Suppose we want the lattice parameter b of Ge2Sb2Se5 (Cm) to be 5.657 Å, within 0.003 Å. At which share of Sb replaced by Bi does this happen? We find out through calculations with PBEsol, run in VASP. Only 0, 25, 50, 75 and 100 % are available as settings for the runs, and any answer must be chosen from among them.

Our first calculation, at 100 %, yields 5.735 Å. Since the first run sat at the edge of the available settings and its value was too high, all remaining candidates lie on one side. Of these, 50 % comes next, and it gives 5.686 Å. A linear estimate from the last two runs points to roughly 20 %. The nearest setting we can use is 25 %, which gives 5.668 Å. From a linear estimate based on the latest two runs, the target should be reached at about 10 %. We choose 0 % as the nearest setting and obtain 5.651 Å. No setting hits the target 5.657 Å within the tolerance. It lies between the results for 0 % and 25 %, two neighbouring settings, and 0 % is the nearer of them, with 5.651 Å. A straight line between those two results would meet the target at about 9 %.